The aim is to find the pressure at which BaSnO3 (cubic perovskite) has a Grüneisen parameter of 1.322, to within 0.030. Calculations use PBEsol in VASP. Only the settings 0, 5, 10 and 20 GPa can be used.

A first calculation at 0 GPa yields 1.856. The search started at an end of the range. That result is too high. The remaining settings all lie on one side. We run 5 GPa next and obtain 1.659. A straight line through the last two runs reaches the target at about 13.6 GPa. The nearest available setting is 10 GPa. It gives 1.523. A linear estimate from the last two runs puts the target near 17.4 GPa. We run at 20 GPa, the closest setting, and get 1.331. This lies within the tolerance. The search stops here, after four runs.

All runs described above are listed here in order.

```json
[
  {"pressure (GPa)": 0, "Grüneisen parameter at 300 K": 1.856},
  {"pressure (GPa)": 5, "Grüneisen parameter at 300 K": 1.659},
  {"pressure (GPa)": 10, "Grüneisen parameter at 300 K": 1.523},
  {"pressure (GPa)": 20, "Grüneisen parameter at 300 K": 1.331}
]
```